We want to know at which pressure the lattice parameter a of SrTiO3 (cubic perovskite) comes to 3.830 Å, give or take 0.001 Å. The calculations were done with LDA in Quantum ESPRESSO 7.5. Keep in mind that we can run it at 0, 1.5, 3 and 4.5 GPa, and at no other setting.

At 0 GPa, the first calculation gave 3.858 Å. The value so far is too high. Since pressure usually shortens the lattice parameters, the next setting belongs on the side that corrects this, so I tried 1.5 GPa, which gives 3.848 Å. A linear estimate from the last two runs gives about 4.2 GPa. The next run was therefore at 4.5 GPa, the nearest available setting, with a result of 3.830 Å. This result is close enough to 3.830 Å, so no further runs are needed. The search took three runs in total.